The aim was a Fermi velocity of 3.49 ×10⁵ m/s for TiMoN2 (P-3m1), to within 0.02 ×10⁵ m/s, by adjusting the strain along [1-100] under uniaxial stress. The calculations used PBE in FLEUR MaX-R8.1. Calculations can only be run at the following settings: 0, +1, +2 and +3 %.

At 0 %, the calculation gives 3.58 ×10⁵ m/s.
With the first run at the end of the available range giving a value that is too high, all remaining settings lie on one side of it. Of these, +2 % is tried next and gives 3.38 ×10⁵ m/s.
Linearly, the target would be reached at about +0.9 %. The nearest setting available is +1 %, and it yields 3.49 ×10⁵ m/s.
This lies within the tolerance, so the search ends here.